# Tuning the density of TiOs (CsCl type) by share of Ti replaced by Zr

The question is which share of Ti replaced by Zr gives TiOs (CsCl type) a density of 13.690 g/cm³, within 0.008 g/cm³. It was answered by calculations with PBEsol in VASP. Bear in mind that we can only look at 0, 33.3, 66.7 and 100 %, since those are the settings for which runs can be done here.

A first calculation at 100 % yields 13.638 g/cm³. The first run sat at one end of the available settings and its value came out too low. That leaves only the settings on one side, so the next run uses 33.3 %, which gives 13.691 g/cm³.

That meets the target within the tolerance, which ends the search after two runs. By interpolation between the runs, the value would equal 13.690 g/cm³ at roughly 34.6 %.